What biaxial strain in the (0001) plane brings MoSeS (R3m) to the wanted in-plane stress

The task is to find the biaxial strain in the (0001) plane at which MoSeS (R3m) has an in-plane stress of 3.4 GPa, to within 0.4 GPa. The in-plane stress is calculated with PBE+D3(BJ) in VASP. Only the settings -2, -1, +1 and +2 % are available for the runs, so the answer has to be one of these.

A first run is made at -1 %, and it gives -2.6 GPa.

It is known that more stretching needs more tensile stress. Since the value so far is too low, this points the search toward +2 %, and that setting gives 4.6 GPa.

The target is bracketed by the runs at -1 % and +2 %. We therefore calculate at +1 %, between these settings, and get 2.4 GPa.

Between the neighbouring settings +1 % and +2 % the result passes the target of 3.4 GPa, but neither of them lands within the tolerance. Of the two, +1 % comes closest, giving 2.4 GPa. Drawing a straight line between the two results, the target would be reached at about +1.5 %.